The goal: among 11 crystals of the CsCl type, find a lattice parameter a of 3.056 Å. Within 0.040 Å is fine. The lattice parameter a comes from PBE, run in VASP 6.6.1, candidate by candidate.

The table lists the mean atomic mass for each candidate. We have those numbers already.

```
candidate  mean atomic mass (u)
InBi                     161.90
TiRu                      74.47
RbF                       52.23
CaTl                     122.23
MgNi                      41.50
ZrRu                      96.15
InBr                      97.36
CaPd                      73.25
ScRu                      73.01
TlI                      165.64
HfRu                     139.78
```

We look at earlier results for crystals of the CsCl type. Those with a higher mean atomic mass mostly show a larger lattice parameter a. So we choose with that in mind.

1. Start with TlI. It comes out at 4.286 Å.
2. Too high. So next we want a lower mean atomic mass. That's MgNi, at 41.50 u. It gives 3.048 Å.

That matches 3.056 Å. This is the one. It took two runs.